# Searching sheets that contain selenium for a chosen energy above the bulk

Here the goal is an energy above the bulk of 0.675 J/m², to within 0.010 J/m², and the candidates are 9 sheets that contain selenium. Using PBEsol+D3(BJ) in SIESTA, we calculate them one at a time. From previous calculations, the candidates have these values of mean nearest-neighbour distance:

```
candidate            form  mean nearest-neighbour distance (Å)
HgPbTeSe         2 layers                               2.7958
Bi2Se3           3 layers                               2.8954
In4TeSe2S        2 layers                               2.6327
GaSe         single layer                               2.4524
BiSbTe2Se        3 layers                               2.9740
Sb2As2Te5Se      2 layers                               2.8640
BiSbSe3          2 layers                               2.8633
SnSeS            2 layers                               2.6265
Ga2In2TeSe3      2 layers                               2.5350
```

Past results for sheets that contain selenium point the way, since a larger mean nearest-neighbour distance in these crystals has mostly come with a higher energy above the bulk.

1. The first candidate is GaSe, with an energy above the bulk of 0.475 J/m².
2. Since the value falls short, we look for a larger mean nearest-neighbour distance and choose In4TeSe2S, with 2.6327 Å. Its result is 0.488 J/m².
3. The value lies below the target. A crystal with a larger mean nearest-neighbour distance should help, so BiSbSe3 (2.8633 Å) is next, giving 0.713 J/m².
4. On a straight line through the last two results, the target falls at a mean nearest-neighbour distance of about 2.8244 Å. So we try HgPbTeSe, the closest one left at 2.7958 Å, and get 0.597 J/m².

After four runs, the search comes up empty. Going by the results so far and the rule that guided the search, the crystal we want should have a mean nearest-neighbour distance between 2.7958 Å and 2.8633 Å, yet none of the remaining candidates falls in that window. The closest result was that of BiSbSe3, at 0.713 J/m².